Thickness of a film with (10-10) faces as a control on the band gap of InP (wurtzite)

We ask at which thickness of a film with (10-10) faces the band gap of InP (wurtzite) reaches 1.18 eV, within 0.04 eV, and answer this with calculations using PBEsol in VASP 6.6.1. Only the settings 3.6, 7.2, 10.8 and 14.4 Å enter the calculations, so the answer must come from among them.

At 14.4 Å, the first calculation yields 0.92 eV. Because the opening run already sits at the end of the range and falls short of the target, the search can only continue in one direction. The next run uses 7.2 Å and yields 1.19 eV. The value now falls within the tolerance, which ends the search after two runs.